### Screening crystals that contain silicon for a given value of volume per atom

Which of 11 crystals that contain silicon has a volume per atom of 10.4 Å³, within 0.2 Å³? The volume per atom is calculated with PBEsol in the unnamed plane-wave code, one candidate at a time. The mean atomic mass of each candidate is already known and is listed below.

```
candidate	structure	mean atomic mass (u)
Li4Zn2SiGeO8	Pm	24.2
Si3Ge3N8	P-6	29.6
Ir5Si3Ge2	P4/mmm	119.1
ZrWSi2	P-6m2	82.8
TiNb2Si2	P4/mbm	58.0
CrIr3Si4	R3	92.6
NiPt3Si4Ge4	P4/mmm	87.2
Co2NiRuSi8	Cmmm	41.9
Si7GeC8	P3m1	22.8
Ru4SiGe3	R3	81.3
WSiC2	Cm	59.0
```

The search is guided by earlier results for crystals that contain silicon, in which those with a higher mean atomic mass mostly also have a larger volume per atom.

For the first candidate, Ir5Si3Ge2, the calculated volume per atom is 13.7 Å³.

The result lies above the target. The next candidate therefore has a lower mean atomic mass: Ru4SiGe3, at 81.3 u, which gives 13.8 Å³.

For Ru4SiGe3, the value moved away from the target. The mean atomic mass is evidently not the only factor, and the search continues. With the value too high, a candidate with a lower mean atomic mass follows. Li4Zn2SiGeO8, whose mean atomic mass is 24.2 u, gives 10.4 Å³.

This is the crystal sought, since its result meets the target of 10.4 Å³.